### Searching crystals that contain cobalt for a chosen maximum zone-centre phonon frequency without LO shift

This search goes through 10 crystals that contain cobalt to find one whose maximum zone-centre phonon frequency without LO shift is 325.2 cm⁻¹, within 8.0 cm⁻¹. Candidates are run one at a time with r2SCAN in the unnamed code. The table below lists the mean atomic mass of each candidate, which is already known.

| candidate | structure | mean atomic mass (u) |
|---|---|---|
| Fe2CoPb | F-43m | 94.46 |
| ScTaMnCo | P4mm | 84.94 |
| CoSe | NiAs type | 68.95 |
| CoNiSe2 | R-3m | 68.89 |
| ZrTaCo4Si4 | Cmmm | 62.02 |
| Al2CoCu | Heusler | 44.11 |
| Al2In2CoAu | R-3m | 89.92 |
| AlCo | CsCl type | 42.96 |
| ZrCoP2 | P4/nmm | 53.03 |
| Al3CoNiRu | P4mm | 49.94 |

The search is guided by a trend seen in earlier results for crystals that contain cobalt. Those with a higher mean atomic mass mostly have a lower maximum zone-centre phonon frequency without LO shift. We start with Fe2CoPb, which gives 215.6 cm⁻¹. Since the value is too low, we pick CoSe, whose mean atomic mass is lower at 68.95 u. The calculation gives 214.9 cm⁻¹. Against the rule of thumb, CoSe takes us further from the target. Clearly other factors matter besides the mean atomic mass, so the search continues. Since the value is too low, we pick Al3CoNiRu, whose mean atomic mass is lower at 49.94 u. The calculation gives 407.2 cm⁻¹. From a straight line through the last two points, the target should lie near a mean atomic mass of 58.05 u. Among the remaining candidates, ZrTaCo4Si4 (62.02 u) is closest, and it yields 549.0 cm⁻¹. The result for ZrTaCo4Si4 does not follow the rule of thumb and moves away from the target. We keep in mind that the mean atomic mass is not the only factor and go on. Since the value is too high, we pick CoNiSe2, whose mean atomic mass is higher at 68.89 u. The calculation gives 329.7 cm⁻¹. Since this matches 325.2 cm⁻¹ within the tolerance, the search ends with this crystal.